It was to be determined at which biaxial strain in the (0001) plane the density of Mo2TeSeS2 (P3m1) comes to 6.608 g/cm³ within 0.020 g/cm³. Calculations were performed with SIESTA at the LDA level. For this search, computations are limited to the settings -3, -2, -1 and 0 %.

Initially, −3 % was used, and 6.933 g/cm³ was obtained. So far the result is too high. It is known that stretching a crystal usually lowers its density. Accordingly, −2 % is chosen as the next setting, and 6.828 g/cm³ is obtained. The last two results, joined by a straight line, place the target at about +0.1 %. At 0 %, the nearest setting available, 6.617 g/cm³ was obtained. This lies within the tolerance, and the search is ended.